## Strain along [001] under uniaxial stress as a handle on the volume per atom of Al6As2PN3 (Cm)

Let's find, for Al6As2PN3 (Cm), the strain along [001] under uniaxial stress at which the volume per atom is 14.690 Å³, allowing 0.010 Å³ either way. The calculations are done with revPBE+D3(BJ) in CP2K. The runs available to us cover -4.5, -3, -1.5 and 0 %, and nothing in between.

The first run, at −4.5 %, gives 14.534 Å³. So far the result is too low. We know that stretching a crystal usually gives it more volume. That points us to −3 %, which comes out at 14.616 Å³. A linear estimate from the last two runs points to about −1.6 %. Taking the nearest available setting, −1.5 %, we get 14.694 Å³. This one meets the target, since −1.5 % gives 14.694 Å³, and we needed three runs to get there.

All the runs just described are collected below, in the order they were carried out.

| strain (%) | volume per atom (Å³) |
|---|---|
| −4.5 | 14.534 |
| −3 | 14.616 |
| −1.5 | 14.694 |